Calculations with PBEsol, performed in VASP, are used to determine the share of Li replaced by Na at which LiF (rock salt) attains a mean nearest-neighbour distance of 2.015 Å, to within 0.007 Å. The set of settings at which calculations were possible is limited to 0, 33.3, 66.7 and 100 %.

The first calculation, at 100 %, gives 2.314 Å.

A value that is too high at an extreme setting leaves only one direction open. Accordingly, 66.7 % was examined next, and it gave 2.157 Å.

Drawing a straight line through the two most recent results suggests about 37 %. The run is therefore made at 33.3 %, the nearest available setting, and yields 2.019 Å.

This lies within the tolerance around the target of 2.015 Å, and the search ends after three runs.

For reference, the table below lists every run discussed so far, arranged in the order of execution.

```
share replaced (%)	mean nearest-neighbour distance (Å)
100	2.314
66.7	2.157
33.3	2.019
```